Here's a search for the pressure at which CuO (rock salt) has a mean nearest-neighbour distance of 2.088 Å (tolerance 0.002 Å). All runs are PBEsol, done in Quantum ESPRESSO. Runs are limited to 0, 4, 8, 12 and 16 GPa, and no other settings are available.

I started at 12 GPa and got 2.053 Å. The current value is too low, and pressure usually brings the atoms closer together. That makes 8 GPa the sensible next step. It gave 2.063 Å.

Going by a straight line through the previous two points, the target should be near -2.0 GPa. At 0 GPa, the nearest setting on offer, the result is 2.088 Å. Good enough, as it's inside the tolerance, and the search ends there.